For Zr3TiO8 (I-42m), we searched for the biaxial strain in the (001) plane at which the volume per atom equals 11.459 Å³ to within 0.020 Å³, using PBE as implemented in the unnamed plane-wave code. The setting can take only the values -1, 0, +1 and +2 %, and no other values were available for the calculations.

Starting at 0 %, we obtain 11.312 Å³.

At this point the value is too low. It is known that stretching a crystal usually gives it more volume. Following this, we chose +1 %, which gives 11.466 Å³.

This value is close enough to the target of 11.459 Å³, and no further runs are needed.